The aim is to find, among 10 crystals that contain antimony, one whose minimum direct gap equals 3.75 eV within 0.08 eV. Candidates are calculated one at a time with HSE06@PBE, using GPAW 26.7.0. All structures used here were relaxed beforehand with PBE.

Below, each candidate is listed with its known mean atomic mass.

```
candidate   structure  mean atomic mass (u)
Li3Sb        P6_3/mmc                 35.65
Tl6SbPO6           Cm                105.36
LiSbTe2           R3m                 95.97
SiSb2O5        Cmc2_1                 43.95
Al4Sb3As        P-43m                 68.52
CsAu3SbCl        P3m1                146.84
Tl6SbAsO6          Cm                108.50
Cs3SbAsCl9       P3m1                 65.32
Sr4Sb2O        I4/mmm                 87.14
Tl3SbCl6        Fm-3m                 94.76
```

Earlier results for crystals that contain antimony show that those with a higher mean atomic mass mostly have a smaller minimum direct gap. This guides the choice of candidates.

As the first candidate, Cs3SbAsCl9 has a minimum direct gap of 3.30 eV. Being below the target, the result calls for a lower mean atomic mass. The next candidate, SiSb2O5 at 43.95 u, gives 3.79 eV. This crystal meets the target, and no further candidates are examined.